We look for a crystal among 9 crystals of space group R-3m that contain chlorine whose bulk modulus is 27.38 GPa, to within 0.30 GPa. Each candidate is calculated in turn with rev-vdW-DF2, using VASP 6.6.1.

The table below gives the mean nearest-neighbour distance of the candidates, as obtained in earlier calculations.

<table>
<tr><th>candidate</th><th>mean nearest-neighbour distance (Å)</th></tr>
<tr><td>La2GeCl2</td><td>2.9678</td></tr>
<tr><td>MnCl2</td><td>2.5303</td></tr>
<tr><td>HgCl2</td><td>2.7084</td></tr>
<tr><td>FeCl2</td><td>2.4498</td></tr>
<tr><td>NiCl2</td><td>2.3844</td></tr>
<tr><td>CaCl2</td><td>2.7466</td></tr>
<tr><td>MgCl2</td><td>2.5064</td></tr>
<tr><td>CoCl2</td><td>2.4147</td></tr>
<tr><td>SnPbCl4</td><td>2.9004</td></tr>
</table>

Earlier results for crystals of space group R-3m that contain chlorine show that those with a larger mean nearest-neighbour distance mostly have a lower bulk modulus. This guides the choice of the next candidate.

The search begins with MgCl2. Its calculated bulk modulus is 24.14 GPa. This is too low, so a crystal with a smaller mean nearest-neighbour distance is next: CoCl2, whose mean nearest-neighbour distance is 2.4147 Å. It gives 27.32 GPa. The search is complete after two runs, with this crystal as the result.